Volume per atom of HfPtGe (half-Heusler) as a function of biaxial strain in the (110) plane

The aim was to find the biaxial strain in the (110) plane for which the volume per atom of HfPtGe (half-Heusler) equals 19.758 Å³ within 0.030 Å³. All runs used MACE-MPA-0 in MACE 0.3.16. Calculations are available only at the following settings: -1, 0, +1 and +2 %.

We began at 0 %, which yields 19.555 Å³. Because stretching a crystal usually gives it more volume, a value that is too low indicates on which side the target lies. The next run was therefore made at +1 % and yielded 19.753 Å³. With the target of 19.758 Å³ reproduced within the tolerance, the search is complete.